**Finding the strain along [001] under uniaxial stress at which SrTi2PbO6 (Imm2) has a desired band gap**

Calculations with PBE in the unnamed plane-wave code were used to locate the strain along [001] under uniaxial stress at which the band gap of SrTi2PbO6 (Imm2) came to 2.294 eV, within 0.010 eV. Only the settings -1.5, 0, +1.5 and +3 % were available for the calculations.

The starting point was 0 %, with a result of 2.389 eV. With the value above the target and only one run available, the direction was unknown. A second run at +3 % gave 2.515 eV.

A linear estimate from the last two runs placed the target near −2.3 %. The run at −1.5 %, the closest available setting, yielded 2.293 eV. The result was accordingly accepted as matching the target of 2.294 eV, and the search was stopped.